Our aim was to identify, among 10 crystals that contain gallium, a crystal with a mean nearest-neighbour distance of 2.2042 Å to within 0.0200 Å. Each candidate's mean nearest-neighbour distance was calculated in turn with PET-MAD-S 1.6 in UPET.

The following table lists the candidates together with their mean atomic mass, known in advance.

```
candidate,structure,mean atomic mass (u)
Ga6Sb3As2P,Pm,80.37
Sc4GaN5,I4/m,31.96
Ga2In4As3P3,Cm,76.37
GaGe,wurtzite,71.18
Sc2Ga2InN5,R-3m,41.42
Al3Ga3Cu2,P-4m2,52.15
Sc3Ga2InN6,C2,39.43
Al3Ga3AsN5,P3m1,36.26
Al2Ga,Immm,41.23
GaIn5SbP5,P3m1,76.70
```

For crystals that contain gallium, previous results indicate that the mean nearest-neighbour distance tends to be larger where the mean atomic mass is higher, and the choice of the next candidate followed this trend. We began with Ga6Sb3As2P and obtained a mean nearest-neighbour distance of 2.4806 Å. That was higher than wanted, so the search continued with Al3Ga3Cu2, which has a lower mean atomic mass at 52.15 u. Its result was 2.7330 Å. The value for Al3Ga3Cu2 went the wrong way, contrary to the rule we had assumed, so other influences besides the mean atomic mass must play a part. We kept searching. With the value above the target, we moved to Al3Ga3AsN5, whose mean atomic mass of 36.26 u is lower, and found 1.9510 Å. A straight line through the last two results puts the target at a mean atomic mass of about 41.40 u. Of the remaining candidates, Sc2Ga2InN5 comes nearest with 41.42 u, and it gave 2.1859 Å. That matches the target of 2.2042 Å, and the search was complete.